### Candidates among crystals that contain cadmium for a wanted volume per atom

Here is how I searched 12 crystals that contain cadmium for a volume per atom of 12.382 Å³, within 0.600 Å³. The runs used PBEsol in VASP, one candidate at a time. Each candidate's mean atomic mass was already available:

| candidate | structure | mean atomic mass (u) |
|---|---|---|
| ZnCd5O6 | P31m | 60 |
| Cd2Co | Fddd | 95 |
| ZnCdSi2As4 | I-4 | 67 |
| Mg7CdTe2Se2S4 | Pm | 51 |
| Ba2CdO3 | Pnma | 73 |
| Al8Cd2NiPt | P2/m | 58 |
| Zn2Be3Cd2S7 | R3m | 43 |
| ZnCd2F6 | P-3m1 | 45 |
| Mg2ZnCd3O6 | Cm | 46 |
| Cd3Pt3Sn2 | Pmm2 | 145 |
| MgCdHgTe3 | C222 | 120 |
| Zn2Al2CdO6 | R3m | 36 |

Among crystals that contain cadmium, a higher mean atomic mass mostly goes with a larger volume per atom. That guides the choice here.

First up was ZnCd5O6. The result was 15.452 Å³.

Too high. Next was ZnCd2F6, with a lower mean atomic mass of 45 u. The result was 12.210 Å³.

This one fits, so I stopped here.